**Finding a target band gap among crystals that contain tin**

This memo tracks a search through 11 crystals that contain tin for a band gap of 1.004 eV, within 0.100 eV. Each candidate is run separately with HSE06 in VASP 6.6.1. The crystal structures had been relaxed beforehand with PBE.

For reference, the known values of mean atomic mass are:

| candidate | mean atomic mass (u) |
|---|---|
| SiGe2Sn3O12 (P2) | 40.08 |
| GaInSnO5 (P2/m) | 47.91 |
| Cs2GeSnI6 (P4/m) | 121.86 |
| Cs2SnI6 (Fm-3m) | 127.33 |
| Sn2Pb3Te3Se2 (I4mm) | 139.98 |
| Lu3ScAu4Sn4 (P-43m) | 152.72 |
| Sr2TiSnO6 (P4mm) | 43.78 |
| SnPN3 (Amm2) | 38.34 |
| MgZn4SnO6 (Cm) | 41.71 |
| MgSnO3 (R-3) | 38.20 |
| HfSnPb2O6 (Pmm2) | 80.76 |

Within crystals that contain tin, the band gap is mostly smaller when the mean atomic mass is higher, based on earlier results. We lean on that here. Our first run is on MgZn4SnO6, which gives 1.487 eV. Since the value is too high, we try GaInSnO5, which has a higher mean atomic mass of 47.91 u. Result: 2.923 eV. The result for GaInSnO5 goes the opposite way from what the rule of thumb suggests. Clearly more than mean atomic mass is at play here. We keep going. Since the value is too high, we try Cs2GeSnI6, which has a higher mean atomic mass of 121.86 u. Result: 1.004 eV. The search is done, since this crystal is the match. Total: three runs.